We seek the strain along [110] under uniaxial stress at which Ba2CdN2 (I4/mmm) has a volume per atom of 24.66 Å³, within 0.01 Å³. The calculations use MACE-MPA-0 in MACE. We can run the calculation at -0.5, 0, +0.5 and +1 %, and at no other setting.

At 0 %, the first run yields 24.54 Å³. The value so far is too low. We know that stretching a crystal usually gives it more volume. The next setting is therefore +0.5 %. It gives 24.60 Å³.

From the last two runs, a straight line gives about +1.00 %. We take +1 %, the nearest setting. It returns 24.66 Å³. That lies within the tolerance. The search took three runs.